Tuning the mean nearest-neighbour distance of Al4Ga2Sb3As3 (Cm) through the shear strain between [100] and [010]

The aim of this part of the work was to locate the shear strain between [100] and [010] for which the mean nearest-neighbour distance of Al4Ga2Sb3As3 (Cm) equals 2.507 Å within a tolerance of 0.001 Å. The calculations were carried out with PBEsol in GPAW 26.7.0. Since runs are possible only at 0, +2.25, +4.5 and +6.75 %, the answer is restricted to these values.

Starting at 0 %, we obtain 2.510 Å. With the first run at the edge of the range giving too high a value, the search could continue in one direction only, and the run at +2.25 % then gave 2.507 Å. This is close enough to the target of 2.507 Å to fall within the tolerance, which ended the search.